### Screening crystals of three elements by mean nearest-neighbour distance

This search looks for a crystal among 10 crystals of three elements whose mean nearest-neighbour distance comes to 1.80 Å, to within 0.03 Å. Each is calculated in turn with TPSS in VASP. Mean atomic mass, already available, per candidate:

```
candidate         structure  mean atomic mass (u)
BaPtGe                P-6m2                 135.0
Si3GeO8                Cmmm                  23.7
Ge2SeS               P4/mmm                  64.1
Cd2SeS                 R-3m                  84.0
RbPbBr3    cubic perovskite                 106.5
Ni4Si3Ge             P2_1/m                  49.0
B6Sb5As                P3m1                  62.4
Al2NiRu                P4mm                  53.4
SrHf3O6                 R32                  71.9
SiGe2Pb               P-4m2                  95.1
```

Guide for the selection: in earlier results for crystals of three elements, mean atomic masses and mean nearest-neighbour distances mostly rise together.

Run 1, Al2NiRu: 2.53 Å.

This is too high, so a crystal with a lower mean atomic mass comes next: Si3GeO8, whose mean atomic mass is 23.7 u. It gives 1.79 Å.

This crystal meets the target within tolerance. The search stops here.